**Finding the thickness of a film with (0001) faces at which MgSiO3 (R-3) reaches a chosen band gap**

This part asks at which thickness of a film with (0001) faces the band gap of MgSiO3 (R-3) comes to 4.250 eV, with a tolerance of 0.010 eV. To answer this, calculations were run with TPSS in VASP. For the relaxation of the crystal structures, PBE was used, a different method from the one behind these values. Calculations can only be carried out at the following settings: 4.6, 9.1, 13.7 and 18.3 Å.

A first run is made at 18.3 Å, and it gives 4.287 eV.

Since the first result was too high and it came from the setting at the very end of the range, the search had to move in the only direction left. This led to 13.7 Å, which gave 4.249 eV. This is within the tolerance of the target, so the search ends here.